Goal: among 10 crystals that contain silicon, find one with a volume per atom of 13.61 Å³ (tolerance 0.40 Å³). Each candidate is calculated separately in VASP at the r2SCAN level. Listed below is the mean atomic mass of every candidate, known in advance.

```
candidate         structure  mean atomic mass (u)
NiPdSi2              Pmc2_1                    55
ScAuSi         half-Heusler                    90
MoSi2C3                P3m1                    31
V10Si3Ge3             P-62m                    51
Zn2Cu4SiGeSe8          Amm2                    70
Si8Ge5C3                 Pm                    39
Sr2Si          antifluorite                    68
HfTi2SiC4              P3m1                    44
Pd8SiGe3               Pmm2                    91
Si4PbC5                  Cm                    38
```

Earlier results for crystals that contain silicon show that those with a higher mean atomic mass mostly have a larger volume per atom. This guides the choice. Beginning with Si4PbC5 gives 11.60 Å³. The result is below target. Next comes HfTi2SiC4, whose mean atomic mass is higher at 44 u, and it gives 13.03 Å³. The last two results, joined by a straight line, point to a mean atomic mass of about 46 u. Taking V10Si3Ge3, at 51 u, gives 13.47 Å³. Match found. The search ends with this crystal.